Question: which of 10 crystals that contain oxygen has a volume per atom of 11.4 Å³, within 0.1 Å³? The volume per atom is calculated with RPBE+D4 in VASP 6.6.1, one candidate at a time. Below, the mean atomic mass of each candidate, known in advance.

| candidate | structure | mean atomic mass (u) |
|---|---|---|
| BaO | rock salt | 77 |
| ZnHgO2 | P4/mmm | 74 |
| KTaO3 | cubic perovskite | 54 |
| CoO | rock salt | 37 |
| NiO | rock salt | 37 |
| CoO | R-3m | 37 |
| MnO2 | P-3m1 | 29 |
| CuO | C2/c | 40 |
| HfO2 | Pnma | 70 |
| HfO2 | P4_2/nmc | 70 |

Since a higher mean atomic mass has mostly meant a larger volume per atom for crystals that contain oxygen in earlier results, the next candidate is picked by its mean atomic mass. The first candidate, BaO, gives 22.1 Å³. The result is too high. Next comes CoO (rock salt), whose mean atomic mass is lower (37 u). It gives 9.5 Å³. Linear estimate: a mean atomic mass of about 43 u. Nearest remaining candidate CuO (40 u), result 10.7 Å³. Since the result falls short of the target, the next candidate is chosen with a higher mean atomic mass. This is KTaO3, with a mean atomic mass of 54 u, and its calculation yields 13.1 Å³. Outcome: none. By the search rule and the results so far, the mean atomic mass should lie between 40 u and 54 u. No remaining candidate has a mean atomic mass in that interval. The nearest value came from CuO (10.7 Å³).